Search among crystals of space group P6_3/mmc for a given effective electron mass

This search covers 12 crystals of space group P6_3/mmc. The target effective electron mass is 0.244 mₑ, within 0.030 mₑ. Candidates are calculated one after the other with r2SCAN in VASP.

Table: minimum direct gap for each candidate, from earlier calculations.

| candidate | minimum direct gap (eV) |
|---|---|
| ScZn4InO7 | 1.76 |
| GeO2 | 3.65 |
| BaPdO3 | 2.01 |
| SiO2 | 6.05 |
| HfPbO3 | 3.48 |
| Zn4AlGaO7 | 1.66 |
| Li2CO3 | 4.86 |
| Mg4ScAlO7 | 4.22 |
| AlCuO2 | 2.87 |
| PbSe | 1.47 |
| MgBrF | 4.65 |
| RbCdBr3 | 3.43 |

Among crystals of space group P6_3/mmc, a larger minimum direct gap mostly goes with a larger effective electron mass, according to earlier results. We use this to choose the next candidate. The first candidate, SiO2, gives 0.605 mₑ. The last result is too high, so the search moves to a smaller minimum direct gap. MgBrF (4.65 eV) gives 0.389 mₑ. A linear estimate places the target near a minimum direct gap of 3.71 eV. The next candidate is GeO2 (3.65 eV), the closest of those remaining, with a result of 0.341 mₑ. A straight line through the last two results puts the target at a minimum direct gap of about 1.63 eV. Closest among those left is Zn4AlGaO7 (1.66 eV), which gives 0.279 mₑ. The result is too high. Next is a crystal with a smaller minimum direct gap: PbSe, with 1.47 eV. It gives 0.244 mₑ. This crystal meets the target. The search is complete.